The goal is to find, among 12 films with (10-11) faces, one with an ionisation energy of 5.6 eV to within 0.1 eV. We compute the ionisation energy candidate by candidate, using r2SCAN in the unnamed code. The table below lists the band gap of each candidate, known from earlier calculations.

| candidate | crystal structure | film | band gap (eV) |
|---|---|---|---|
| CaMg2Sb2(10-11) | P-3m1 | 10.6 Å | 1.280 |
| CoAs2O6(10-11) | P-31m | 6.1 Å | 1.530 |
| Ag6TeO6(10-11) | R-3 | 10.0 Å | 0.452 |
| Si(10-11) | P6_3/mmc | 4.4 Å, H-capped | 1.972 |
| TiNiO3(10-11) | R-3 | 8.4 Å | 1.575 |
| SrMg2As2(10-11) | P-3m1 | 10.1 Å | 1.881 |
| ZrGe2O6(10-11) | – | 12 Å, O at the surface | 3.752 |
| SrTa2O6(10-11) | P-31m | 10.4 Å | 4.850 |
| LiNbO3(10-11) | – | 9 Å, O at the surface | 4.150 |
| ZnGeO3(10-11) | R-3 | 4.1 Å | 2.837 |
| ScInO3(10-11) | R-3 | 13.2 Å | 2.839 |
| MgZn2N2(10-11) | P-3m1 | 5.1 Å | 0.501 |

Earlier results for films with (10-11) faces show that those with a larger band gap mostly have a higher ionisation energy, so we use that to choose.

Starting with CoAs2O6(10-11), we get an ionisation energy of 6.8 eV. The result exceeds the target, and the search turns to a smaller band gap. The choice is Ag6TeO6(10-11), at 0.452 eV, which yields 5.6 eV. So this is the crystal we were looking for.